**The share of Mo replaced by W at which AlMo3 (Immm) attains a chosen mean nearest-neighbour distance**

We next determine the share of Mo replaced by W that gives AlMo3 (Immm) a mean nearest-neighbour distance of 2.6690 Å, within 0.0010 Å, through a series of PET-MAD-S 1.6 calculations in UPET. Runs are available at 0, 33.3, 66.7 and 100 % and at no other settings.

Our first calculation was done at 100 %. It yields 2.6740 Å. Because the first run was already at a limit of the range and came out too high, the remaining choices all fall on one side. 33.3 % was next in line and produced 2.6530 Å.

The target lies between the results at 33.3 % and 100 %, so we ran next at 66.7 %, between the two. It gives 2.6696 Å. This meets the target of 2.6690 Å within the tolerance, which concludes the search.

All of the runs described above are summarised in the following table, in chronological order.

| share replaced (%) | mean nearest-neighbour distance (Å) |
|---|---|
| 100 | 2.6740 |
| 33.3 | 2.6530 |
| 66.7 | 2.6696 |